The aim is to find the biaxial strain in its plane that gives SnSeS (single layer) a maximum zone-centre phonon frequency without LO shift of 261.41 cm⁻¹, to within 2.00 cm⁻¹. We run calculations with MACE-MPA-0 in MACE to find it. Only the following settings are possible for the runs: 0, +1.2, +2.4 and +4.8 %.

At 0 %, the first run gives 294.95 cm⁻¹. The search started at one end of the range, and the result was too high. That leaves only the settings on one side. I chose +2.4 % for the next run. The result was 276.85 cm⁻¹. We draw a straight line through the last two results. It meets the target at about +4.4 %. So we run at +4.8 %, the closest available setting, and get 260.03 cm⁻¹. So the target of 261.41 cm⁻¹ is met within the tolerance. It took three runs.